The question was at which biaxial strain in the (001) plane the minimum direct gap of CsI (rock salt) would be 3.89 eV, with a tolerance of 0.01 eV. It was answered by runs with PBE in FLEUR MaX-R8.1. The geometries used here came from an earlier relaxation with PBEsol. Only the settings -3, -1.5, 0, +1.5 and +3 % were open to calculation.

The run at 0 % came first and gave 4.04 eV.

Because the value was too high and the direction of change was not yet known, +3 % was tried next, with a result of 3.89 eV.

This met the tolerance, and the search stopped after two runs.